## Screening crystals that contain cadmium by minimum direct gap

We now seek, among 15 crystals that contain cadmium, a crystal with a minimum direct gap of 2.27 eV, allowing 0.10 eV. The minimum direct gap is obtained with PW91 in VASP 6.6.1 for one candidate after another. All crystal structures were first relaxed with a different method, namely PBEsol, and then used in these calculations.

What we know in advance is the mean atomic mass of each candidate, shown in the table below.

```
candidate      structure  mean atomic mass (u)
CdPb2SeS2          P-3m1                   112
CdPtF6               R-3                    53
CdHF        half-Heusler                    44
CdHgS2              P3m1                    94
CdAs                Pbca                    94
CdPtCl6              R-3                    65
Cd4SiS6               Cc                    61
CdPtH6               R-3                    39
ZnCdSe2             P3m1                    84
ZnCd3Se4            P3m1                    90
Zn5CdTe5S           P3m1                    92
Zn5CdTe5Se          P3m1                    96
ZnCdTe2            I-42d                   108
Ti2ZnCdO6             R3                    37
CdSO4             Pmn2_1                    35
```

Among crystals that contain cadmium, a higher mean atomic mass has mostly gone together with a smaller minimum direct gap in earlier results, and the search makes use of this.

For Zn5CdTe5S, the first candidate, the calculation gives a minimum direct gap of 0.32 eV.

Too low. Following the rule of thumb, we choose CdHF, whose mean atomic mass of 44 u is lower, and find 2.35 eV.

With this, the crystal that matches the target of 2.27 eV has been found.